Using VASP 6.6.1 with SCAN, we search for the strain along [100] under uniaxial stress at which the band gap of Ba2Sn3PbO9 (P4/mmm) comes to 1.66 eV within 0.01 eV. We used crystal structures relaxed earlier with r2SCAN. Runs can be carried out at 0, +1, +2 and +3 % but not in between or beyond these settings.

Our first run is at +1 % and gives 1.59 eV. Since the result is too low and the direction is not yet known, a second run at +2 % is needed. It yields 1.51 eV. A linear estimate through the two most recent results points to about +0.1 %. At 0 %, the nearest setting available, we get 1.66 eV. Since this lies within the tolerance, no further runs are needed.